Finding a suitable transverse speed of sound among crystals of space group I-4

Which of 8 crystals of space group I-4 has a transverse speed of sound of 2.644 km/s, within 0.070 km/s? The transverse speed of sound was calculated for one candidate at a time with r2SCAN in VASP.

For every candidate, the mean atomic mass is known beforehand and given below.

\begin{tabular}{lr}
\hline
candidate & mean atomic mass (u) \\
\hline
Ga4SeC2S & 51.74 \\
MgHgSn2As4 & 95.25 \\
MgHgGe2As4 & 83.73 \\
AlPO4 & 20.33 \\
GeSnS4 & 53.26 \\
Be2SiGeAs4 & 52.30 \\
AlGaAg2Te4 & 102.86 \\
Be2SiSnAs4 & 58.06 \\
\hline
\end{tabular}

Within crystals of space group I-4, the mean atomic mass and the transverse speed of sound have mostly moved in opposite directions in earlier results, those with a higher mean atomic mass having a lower transverse speed of sound. The next candidate is chosen accordingly. A first calculation on Ga4SeC2S yields 3.593 km/s. To lower the result, a candidate with a higher mean atomic mass is needed. MgHgGe2As4, at 83.73 u, gives 2.334 km/s. To raise the result, a candidate with a lower mean atomic mass is needed. Be2SiSnAs4, at 58.06 u, gives 3.371 km/s. The search ends here without a match. Going by the results so far and the rule that guided the search, the wanted crystal should have a mean atomic mass between 58.06 u and 83.73 u, but none of the untried candidates falls in that range. The closest result was that of MgHgGe2As4, at 2.334 km/s.